## Finding the pressure that brings CaClF (P4/nmm) to a chosen volume per atom

At which pressure does the volume per atom of CaClF (P4/nmm) reach 17.44 Å³, within 0.10 Å³? Calculations with PBE in the unnamed plane-wave code answer this. Each candidate setting must come from this list: 0, 0.7, 1.5, 3, 5, 7.5 and 10 GPa.

A first calculation at 7.5 GPa yields 15.82 Å³.

So far the result is too low, and physics points the way: pressure lowers the volume per atom. The search therefore tries 5 GPa and obtains 16.32 Å³.

A linear estimate places the target around -0.60 GPa. We take the nearest setting, 0 GPa, and obtain 17.70 Å³.

A linear estimate from the last two results points to about 0.94 GPa. We run the closest setting, 0.7 GPa, and get 17.45 Å³.

This one is within the tolerance, and the search finishes.

Here are all the runs, in the order they were made.

| pressure (GPa) | volume per atom (Å³) |
|---|---|
| 7.5 | 15.82 |
| 5 | 16.32 |
| 0 | 17.70 |
| 0.7 | 17.45 |